Among 11 crystals of three elements, which has a shear modulus of 25.24 GPa, within 6.00 GPa? We calculate the shear modulus for one candidate after another with PET-MAD-S 1.6+D3(BJ) in UPET.

Earlier calculations give the following values of mean nearest-neighbour distance for the candidates.

```
candidate	structure	mean nearest-neighbour distance (Å)
Al4GaP5	Imm2	2.357
Ta3NbP4	C2	2.515
Cd2TeSe	Pmn2_1	2.689
Re3S4Cl	P-1	2.377
Si4SnC5	R3m	1.897
Sc4AlN5	I4/mmm	2.122
HfPtSi	half-Heusler	2.616
ZnGeBr6	R3	2.515
YScN2	C2/m	2.279
AgInTe2	I-42d	2.784
WTeSe	P-6m2	2.629
```

Earlier results for crystals of three elements show that those with a larger mean nearest-neighbour distance mostly have a lower shear modulus. This guides the choice of the next candidate.

1. The first candidate is HfPtSi. Its shear modulus comes out as 69.65 GPa.
2. The value exceeds the target, so the choice moves to a larger mean nearest-neighbour distance. AgInTe2 (2.784 Å) gives 10.21 GPa.
3. A linear estimate based on the last two runs points to a mean nearest-neighbour distance of about 2.742 Å. Cd2TeSe, at 2.689 Å, is the nearest remaining choice and gives 13.49 GPa.
4. The result is below target, so a smaller mean nearest-neighbour distance is called for. WTeSe has 2.629 Å and comes out at 25.16 GPa.

The condition is satisfied, and the search is complete after four runs.